Using rVV10 in the unnamed code, I searched for the biaxial strain in the (0001) plane at which WMoTe2Se2 (P3m1) has a volume per atom of 24.1 Å³, within 0.1 Å³. As for the grid, it covers 0, +0.75, +1.5 and +2.25 % and nothing in between, since no other settings could be run.

First try: 0 %, which gives 23.9 Å³. So far the result is too low, and stretching a crystal usually gives it more volume. That points to +0.75 %, and running it gave 24.1 Å³. That is within tolerance of the target, so the search stops here.